## Screening crystals of space group Amm2 for a target maximum zone-centre phonon frequency without LO shift

The aim is to find, among 9 crystals of space group Amm2, a crystal whose maximum zone-centre phonon frequency without LO shift is within 10.00 cm⁻¹ of 363.78 cm⁻¹. Each candidate is calculated in turn with PET-OMAD-S in UPET.

Values of bulk modulus for all candidates, taken from earlier calculations, are as follows.

```json
[
  {"candidate": "Mo2Si3Ge", "bulk modulus (GPa)": 194.1},
  {"candidate": "Nb3Zn4W3", "bulk modulus (GPa)": 205.3},
  {"candidate": "Y3Mg3CuAg2", "bulk modulus (GPa)": 54.0},
  {"candidate": "IrMoO5", "bulk modulus (GPa)": 199.0},
  {"candidate": "Al2In2BiAs3", "bulk modulus (GPa)": 52.0},
  {"candidate": "Ta2Si3Ge", "bulk modulus (GPa)": 168.0},
  {"candidate": "Zn4TeSe2S", "bulk modulus (GPa)": 60.4},
  {"candidate": "TiAl4Mo", "bulk modulus (GPa)": 120.5},
  {"candidate": "Nb5MoN6", "bulk modulus (GPa)": 302.0}
]
```

For crystals of space group Amm2, earlier results indicate that the maximum zone-centre phonon frequency without LO shift is mostly higher where the bulk modulus is higher. This guides the choice.

We start with Al2In2BiAs3, whose maximum zone-centre phonon frequency without LO shift comes out as 330.74 cm⁻¹. Too low. The next candidate has a higher bulk modulus: Zn4TeSe2S, at 60.4 GPa, gives 280.46 cm⁻¹. The result for Zn4TeSe2S runs against the rule of thumb and lies further from the target, so more than the bulk modulus matters. We continue. Since the result is too low, we turn to a higher bulk modulus and take TiAl4Mo (120.5 GPa). It gives 367.36 cm⁻¹. This result is within tolerance of the target, so this is the crystal sought.